### A search among crystals of space group I4_1/amd that contain oxygen for a given volume per atom

The question here is which of 11 crystals of space group I4_1/amd that contain oxygen has a volume per atom of 11.264 Å³, within 0.200 Å³. The volume per atom is calculated one candidate at a time with LDA in SIESTA 5.4.2. The mean atomic mass of each candidate is already known and is listed in the following table.

| candidate | mean atomic mass (u) |
|---|---|
| HfSiO4 | 45 |
| HfGeO4 | 53 |
| ZrHfO4 | 56 |
| SnO2 | 50 |
| GeO2 | 35 |
| BiO2 | 80 |
| YAsO4 | 38 |
| SrCu2O2 | 49 |
| SiO2 | 20 |
| TaBO4 | 43 |
| CdCu2O4 | 43 |

Since earlier results for crystals of space group I4_1/amd that contain oxygen show that a higher mean atomic mass mostly goes with a larger volume per atom, the mean atomic mass serves as a guide in this search.

A first calculation, for BiO2, yields 17.809 Å³.

Since the value is too high, the next candidate is TaBO4, with a lower mean atomic mass of 43 u. Its result is 8.607 Å³.

Following a straight line through the last two results, the target should lie near a mean atomic mass of 54 u. The closest remaining candidate, HfGeO4 at 53 u, gives 11.323 Å³.

This is the crystal that was looked for, so the search ends here.